## Searching crystals with the cubic Laves structure for a given maximum zone-centre phonon frequency without LO shift

Among 8 crystals with the cubic Laves structure, we seek a maximum zone-centre phonon frequency without LO shift of 441 cm⁻¹, within 10 cm⁻¹. Each trial is one PBEsol calculation in GPAW.

The candidates, with their known mean atomic mass:

```
candidate	mean atomic mass (u)
SrIr2	157.35
SrCo2	68.50
TiZn2	59.54
SrRh2	97.81
BaAl2	63.76
LuAl2	76.31
YNi2	68.76
BeCu2	45.37
```

Guide: in earlier results for crystals with the cubic Laves structure, the maximum zone-centre phonon frequency without LO shift is mostly lower where the mean atomic mass is higher.

We start with SrIr2: 195 cm⁻¹. Too low, so the next pick has a lower mean atomic mass: YNi2, 68.76 u, giving 268 cm⁻¹. The result is below the target, so we move to a lower mean atomic mass and take BeCu2, at 45.37 u. Result: 441 cm⁻¹. This is the one looked for. It agrees with 441 cm⁻¹ within the tolerance.